In this exercise we look among 10 crystals that contain aluminium for one with a longitudinal speed of sound of 4.6 km/s, within 0.1 km/s. The longitudinal speed of sound is calculated for one candidate at a time with SevenNet-l3i5 in SevenNet 0.13.0. For each candidate we already know the mean atomic mass, as listed below.

```
candidate    structure  mean atomic mass (u)
AlGa2P2N          Imm2                    40
YAlGa             Cmcm                    62
ScAl2Ga2N5         R3m                    31
TiAlBi2O6       P4/mmm                    59
Al3Co2Ag2           Cm                    59
LaYAl2O6         P-3m1                    38
TaAlN2           P-3m1                    59
AlNi5As         P4/mmm                    56
Al2GaInSbN3         P1                    50
ScAl3O6            R-3                    22
```

Earlier results for crystals that contain aluminium show that those with a higher mean atomic mass mostly have a lower longitudinal speed of sound, and we use this to guide the choice of candidates.

The first candidate is TaAlN2, and the calculation gives 7.1 km/s. Too high. A crystal with a higher mean atomic mass should bring us closer, so we try YAlGa with 62 u, which gives 4.5 km/s. That makes this crystal the one sought, and no further candidates need to be checked.